Screening of crystals that contain gallium for a target shear modulus

The task was to find which of 15 crystals that contain gallium had a shear modulus of 25.25 GPa, within 3.00 GPa. The shear modulus was calculated with SevenNet-0 in SevenNet for one candidate at a time. From earlier calculations, the mean nearest-neighbour distance of every candidate was already known. These values are listed below.

```json
[
  {"candidate": "Ga3InSb2P2", "structure": "R3m", "mean nearest-neighbour distance (Å)": 2.496},
  {"candidate": "AlGaO3", "structure": "R3m", "mean nearest-neighbour distance (Å)": 1.908},
  {"candidate": "AlGaAu", "structure": "half-Heusler", "mean nearest-neighbour distance (Å)": 2.652},
  {"candidate": "Zn2Ga2O5", "structure": "P6_3/mmc", "mean nearest-neighbour distance (Å)": 1.973},
  {"candidate": "GaN", "structure": "zinc blende", "mean nearest-neighbour distance (Å)": 1.968},
  {"candidate": "CsGaCl3", "structure": "cubic perovskite", "mean nearest-neighbour distance (Å)": 2.826},
  {"candidate": "Ga3In3Sb3As2P", "structure": "Pm", "mean nearest-neighbour distance (Å)": 2.565},
  {"candidate": "MgAlGaSe4", "structure": "I-4", "mean nearest-neighbour distance (Å)": 2.458},
  {"candidate": "TiGa3N4", "structure": "Pm-3m", "mean nearest-neighbour distance (Å)": 2.140},
  {"candidate": "AlGaCdS4", "structure": "I-4", "mean nearest-neighbour distance (Å)": 2.320},
  {"candidate": "Ga2FePt", "structure": "P4/mmm", "mean nearest-neighbour distance (Å)": 2.586},
  {"candidate": "Al3GaIn2P5N", "structure": "P31m", "mean nearest-neighbour distance (Å)": 2.245},
  {"candidate": "ZnCrGaFe", "structure": "P4mm", "mean nearest-neighbour distance (Å)": 2.527},
  {"candidate": "Al2Ga5As6P", "structure": "R3m", "mean nearest-neighbour distance (Å)": 2.461},
  {"candidate": "GaIn3Sb2P2", "structure": "R3m", "mean nearest-neighbour distance (Å)": 2.599}
]
```

Since earlier results for crystals that contain gallium mostly paired a larger mean nearest-neighbour distance with a lower shear modulus, this was used to decide which candidate to try. For the first candidate, MgAlGaSe4, the shear modulus was 17.94 GPa. To bring the value up, a candidate with a smaller mean nearest-neighbour distance was needed. The choice was AlGaCdS4, at 2.320 Å, and its result was 19.30 GPa. The value was too low. The next candidate therefore had a smaller mean nearest-neighbour distance: Al3GaIn2P5N, with 2.245 Å, which gave 30.31 GPa. The search was stopped because no untried candidate had a mean nearest-neighbour distance between 2.245 Å and 2.320 Å, which was the range where the results and the search rule placed the wanted crystal. The nearest value found was 30.31 GPa, for Al3GaIn2P5N.